## Selecting from crystals that contain sulfur by minimum direct gap

Using VASP with r2SCAN, candidates from 8 crystals that contain sulfur are calculated one by one until one has a minimum direct gap of 3.004 eV within 0.090 eV. Relaxation of the structures had been done with PBE ahead of these runs.

Known values of mean atomic mass for the candidates are as follows.

| candidate | structure | mean atomic mass (u) |
|---|---|---|
| Cd2SeSO8 | Pm | 38.65 |
| Rb2Al2SO3 | R-3m | 38.12 |
| CsLaS2 | R-3m | 83.98 |
| ScInS3 | Cm | 51.19 |
| CuSbSO | R3m | 58.34 |
| Pb5SeS4 | R-3m | 124.32 |
| LiAgSO4 | P6_3 | 30.12 |
| Zn2Cd3SeS4 | R3m | 67.52 |

Earlier results for crystals that contain sulfur show that those with a higher mean atomic mass mostly have a smaller minimum direct gap. This guides the choice.

First up: ScInS3, with a minimum direct gap of 1.527 eV. Below target, so the search moves to a lower mean atomic mass: LiAgSO4 at 30.12 u gives 3.261 eV. From the last two results, a straight line points to a mean atomic mass near 33.24 u. Running Rb2Al2SO3, at 38.12 u, gives 3.665 eV. The result for Rb2Al2SO3 moved away from the target, against the rule of thumb, so mean atomic mass is not all that counts. The search goes on. Since the result exceeds the target, Cd2SeSO8 follows, with a higher mean atomic mass of 38.65 u, and yields 3.066 eV. After four runs, Cd2SeSO8 gives 3.066 eV, which meets the target of 3.004 eV.